**Finding a crystal with a target minimum direct gap among crystals of four elements**

We search among 11 crystals of four elements for a crystal with a minimum direct gap of 1.214 eV, within 0.200 eV. We calculate the minimum direct gap for one candidate at a time with G0W0@PBE in VASP. We relax all crystal structures with LDA before these calculations.

For every candidate, the mean atomic mass is already known and appears in the table below.

```
candidate           mean atomic mass (u)
Zn3CdSe3S (R3m)                    72.19
Sc2Al3GaN6 (P3m1)                  27.05
KLaTi2O6 (P4/mmm)                  36.97
BaSrTi2O6 (Fm-3m)                  41.67
Ba2ZrTiO6 (P4mm)                   50.97
LaYAl2O6 (R32)                     37.78
Sc2AlInO6 (R3)                     32.77
MgZn2CdO4 (P3m1)                   41.43
ZrHfNi2Sn2 (R3m)                  104.09
BaCaTi2O6 (P4/mmm)                 36.91
CsPbIBr2 (P4/mmm)                 125.36
```

The choice of candidates follows a trend seen in earlier results for crystals of four elements. In these, a higher mean atomic mass usually comes with a smaller minimum direct gap.

Our first calculation, for MgZn2CdO4, gives 1.482 eV. The result lies above the target, which points to Ba2ZrTiO6 with its higher mean atomic mass of 50.97 u. It yields 4.154 eV. The result for Ba2ZrTiO6 moves away from the target, against the rule of thumb, so the mean atomic mass is not all that counts. We continue the search. Since the result is too high, the next candidate has a higher mean atomic mass. ZrHfNi2Sn2 (104.09 u) gives 1.156 eV. This crystal fulfils the criterion, which concludes the search.